Finding the pressure that gives BiP (zinc blende) a chosen shortest interatomic distance

At which pressure does the shortest interatomic distance of BiP (zinc blende) reach 2.84 Å, within 0.01 Å? Calculations with PBE in the unnamed code answer this. Calculations can be run only at the settings -2, -1, 0, 0.9, 2.1, 9, 15, 22.5 and 30 GPa, so the answer has to be taken from among these values.

The result of the first run, at 0 GPa, is 2.81 Å. It is known that pressure usually brings the atoms closer together. As the value obtained so far is too low, the search moves to −2 GPa, and the result there is 2.87 Å. Following a straight line through the last two runs, the target lies near −1.00 GPa. The next run uses −1 GPa, the nearest setting, and gives 2.84 Å. This is within the tolerance of the target, so the search ends after three runs.